Search over biaxial strain in the (0001) plane for a prescribed density of Ti4C3N (R-3m)

This search determines the biaxial strain in the (0001) plane that brings the density of Ti4C3N (R-3m) to 5.07 g/cm³, within 0.01 g/cm³. Calculations use CHGNet 0.3.0 and are performed in the chgnet package. Runs are available only at the following settings: -3, -2, -1 and 0 %.

Run 1, at 0 %: 4.99 g/cm³. As stretching a crystal usually lowers its density, a value that is too low indicates on which side to continue. The next run uses -1 % and yields 5.04 g/cm³. The last two results, joined by a straight line, put the target near -1.6 %. The run is made at -2 %, the closest available setting, and gives 5.09 g/cm³. The search ends without a setting that satisfies the tolerance. Adjacent settings -2 % and -1 % bracket the target of 5.07 g/cm³, but both miss it by more than the tolerance. -2 % comes closest, with 5.09 g/cm³. By linear interpolation, the target would be reached at about -1.6 %.